This section searches 13 crystals that contain zinc for a band gap of 4.824 eV within 0.100 eV. Each candidate is calculated in turn with HSE06+D3(BJ)-ATM in the unnamed plane-wave code. For the structures, we rely on a prior relaxation with PBE. The mean atomic mass of each candidate is already known and appears in the following table.

```
candidate          mean atomic mass (u)
Zn2SeS (P3m1)                      60.4
MgZn2Cd2S5 (R3m)                   54.0
MgZnO2 (P3m1)                      30.4
ZnSe (P6_3mc)                      72.2
ZnTe (P6_3mc)                      96.5
ZnS (P6_3mc)                       48.7
ZnO (P6_3mc)                       40.7
MgZnAl3InO8 (Cm)                   29.5
ZnCdTeSe (R3m)                     96.1
Zn3CdSe2S2 (P3m1)                  66.3
InGaZnO4 (R3m)                     44.8
ZnCd3O4 (P-43m)                    58.3
Mg3ZnO4 (R-3m)                     25.3
```

Earlier results for crystals that contain zinc show that those with a higher mean atomic mass mostly have a smaller band gap. This guides the choice of candidates.

The search starts at ZnS, whose band gap is 3.257 eV.

We continue with Mg3ZnO4, whose mean atomic mass is lower at 25.3 u, because the last result is too low. This yields 4.883 eV.

With this value within the tolerance, the search has found its crystal after two runs.